**Biaxial strain in the (0001) plane needed to reach a target basal-plane lattice thermal conductivity at 300 K in SiO2 (P3_121)**

We look for the biaxial strain in the (0001) plane at which the basal-plane lattice thermal conductivity at 300 K of SiO2 (P3_121) equals 3.0 W/(m K), allowing a tolerance of 0.1 W/(m K). The answer comes from calculations with PBEsol in VASP. The data set covers the settings -2.4, -1.2, 0, +1.2 and +2.4 % and no others.

A first calculation at 0 % yields 4.1 W/(m K). Too high so far. A second point is needed to see the direction, and the run at −2.4 % gives 5.4 W/(m K). A straight line through the last two runs reaches the target at about +2.0 %. The nearest available setting is +2.4 %, which gives 2.9 W/(m K). That result is close enough to the target of 3.0 W/(m K), and no further runs are needed.